## Solving for biaxial strain in the (0001) plane: the mean nearest-neighbour distance of In4AsP3 (R3m)

We look for the biaxial strain in the (0001) plane that brings the mean nearest-neighbour distance of In4AsP3 (R3m) to 2.5348 Å within 0.0020 Å, using PET-OMAD-S in UPET 0.3.1. Only -2, -1, 0, +1 and +2 % are available as settings for the runs.

The first run, at +2 %, gives 2.5659 Å. We know that stretching a crystal usually moves its atoms apart. With the current value too high, this points to 0 %, which yields 2.5551 Å.

Still short of the target, we step further to -2 %, which returns 2.5356 Å. This matches the target 2.5348 Å within the tolerance, so no further run is needed. The search uses three runs.